## Adjustment of share of As replaced by P to reach a target lattice parameter a in Al5Sb2As3 (C2)

For Al5Sb2As3 (C2), the share of As replaced by P is sought at which the lattice parameter a equals 12.889 Å within a tolerance of 0.020 Å. The lattice parameter a is calculated with PBE using VASP. Calculations are available only at 0, 33.3, 66.7 and 100 %.

A first calculation at 33.3 % yields 13.102 Å.

The value is higher than the target. To establish which way to proceed, a second calculation is performed at 100 %, which yields 12.879 Å.

This is within the tolerance of the target, and the search ends here.

If interpolated between the runs, a value of exactly 12.889 Å is obtained at approximately 97.0 %.